I am looking for a crystal among 11 crystals that contain arsenic whose density is 6.165 g/cm³, within 0.070 g/cm³. Each candidate is calculated in turn with PET-OMat-S in UPET.

For all candidates the mean atomic mass is known in advance:

| candidate | structure | mean atomic mass (u) |
|---|---|---|
| Ga3In2Sb4As | Cm | 100 |
| AlGa5As3P3 | Cm | 58 |
| GaIn5As6 | P3m1 | 91 |
| Cd2Ge2Bi2AsP | C2 | 112 |
| AlB3As4 | P-43m | 45 |
| SbAs | P4/mmm | 98 |
| AgAs3 | Cu3Au type | 83 |
| AlInB10As12 | Cm | 48 |
| Ga2In3Sb4As | R3m | 105 |
| AlIn7AsN7 | Pm | 63 |
| AlGaIn2As3P | Cm | 73 |

The choice is guided by earlier results for crystals that contain arsenic. In these, crystals with a higher mean atomic mass mostly also have a higher density.

1. I start with Ga3In2Sb4As, which gives 5.341 g/cm³.
2. The result is below the target. I turn to a crystal with a higher mean atomic mass, Cd2Ge2Bi2AsP (112 u), which gives 6.179 g/cm³.

The search is complete after two runs, since this crystal is the one that was looked for.